The aim is to find the biaxial strain in the (001) plane at which the mean nearest-neighbour distance of Cu2ZnSnS4 (I-42m) reaches 2.346 Å, within 0.001 Å. Calculations with PBE in CP2K 2026.2 are used to answer this. The choice is limited to -0.8, 0, +0.8 and +1.6 %, because runs were possible only at these settings.

We start at 0 %, which gives 2.351 Å. Up to this point the value was too high. It is known that stretching a crystal usually moves its atoms apart, so the search moved to -0.8 % and obtained 2.346 Å. This meets the target within the tolerance, which ended the search.